For TiC (rock salt), the pressure that gives a mean nearest-neighbour distance of 2.137 Å within 0.001 Å is determined with PBEsol, using SIESTA 5.4.2. Calculations can be carried out at 0, 2.5, 5 and 10 GPa and at no other settings.

The search is started at 0 GPa, where 2.150 Å is obtained.

The value obtained so far is too high. Since pressure usually brings the atoms closer together, 2.5 GPa was run next, and 2.144 Å was obtained.

By linear estimate, the target should be reached at about 5.4 GPa. The next run is therefore made at 5 GPa, which gives 2.137 Å.

This is within the tolerance, and the search ends after three runs.